Among 12 crystals that contain magnesium, we seek one with a minimum direct gap of 1.550 eV within 0.100 eV. The minimum direct gap is calculated for one candidate at a time with HSE12 in VASP 6.6.1. Structural relaxation preceded the present calculations and was carried out with r2SCAN. The candidates and their known mean atomic mass are listed as follows.

| candidate | structure | mean atomic mass (u) |
|---|---|---|
| MgBi2O6 | P4_2/mnm | 59.8 |
| CaMgC4 | Cmmm | 18.7 |
| MgBi2O6 | P-42_1m | 59.8 |
| MgAu2SiSe3S | Cm | 89.4 |
| MgCu2SiSe3S | Cm | 56.1 |
| Mg2Si | antifluorite | 25.6 |
| CsMgSb | P4/nmm | 93.0 |
| Li2MgSiSe3S | Cm | 41.9 |
| RbMgSb | P4/nmm | 77.2 |
| BaMgC4 | Cmmm | 34.9 |
| SrMgC4 | Cmmm | 26.7 |
| MgSnAsP | I2_12_12_1 | 62.2 |

For crystals that contain magnesium, prior data suggest that the mean atomic mass and the minimum direct gap move in opposite directions: a higher mean atomic mass mostly coincides with a smaller minimum direct gap. This relation is used to guide the search.

The first candidate is MgSnAsP, with a calculated minimum direct gap of 1.930 eV. This result is too high, so a crystal with a higher mean atomic mass is chosen next: RbMgSb, with a mean atomic mass of 77.2 u. It gives 1.887 eV. The result being too high, the search proceeds to MgAu2SiSe3S, whose mean atomic mass of 89.4 u is higher. It returns 1.749 eV. With the result too high, CsMgSb is selected for its higher mean atomic mass (93.0 u). Its calculated value is 1.605 eV. This crystal is therefore the one sought, and the search ends after four runs.